The task is to find which of 10 crystals that contain manganese has a volume per atom of 13.07 Å³, within 0.30 Å³. The volume per atom is calculated for one candidate at a time with PBE in the unnamed plane-wave code. As a guide, the mean atomic mass of each candidate is tabulated below.

| candidate | structure | mean atomic mass (u) |
|---|---|---|
| Mn3Ni3GeP2 | P-6 | 52.8 |
| Mn2Hg2SeS3 | R3m | 85.8 |
| MnFe2Co2NiPdPt | R3m | 80.6 |
| MnFe3CoPt3 | P-4m2 | 108.3 |
| NaMnAsO4 | Pnma | 31.0 |
| MnFeCo2Ni2Pt2 | P4/mmm | 92.0 |
| MnSn2 | Fddd | 97.5 |
| MnFe3CoNi3 | P-4m2 | 57.2 |
| LaMn2Ir2As12 | C2/m | 90.1 |
| CaLi2Mn3O8 | R-3m | 24.8 |

In earlier work on crystals that contain manganese, crystals with a higher mean atomic mass have mostly shown a larger volume per atom. The next candidate is chosen with this in mind.

1. Starting with MnFe3CoPt3, the result was 13.64 Å³.
2. As the value is too high, the search moved to a lower mean atomic mass, choosing MnSn2 (97.5 u). The calculation gave 20.04 Å³.
3. Against expectation, MnSn2 gave a result further from the target. The mean atomic mass does not account for everything, and the search goes on. As the value is too high, the search moved to a lower mean atomic mass, choosing MnFe3CoNi3 (57.2 u). The calculation gave 11.47 Å³.
4. Too low. Following the rule of thumb, MnFe2Co2NiPdPt was chosen next for its higher mean atomic mass of 80.6 u, and it gave 12.99 Å³.

The result matches the target of 13.07 Å³, so this is the crystal that was looked for. The search took four runs.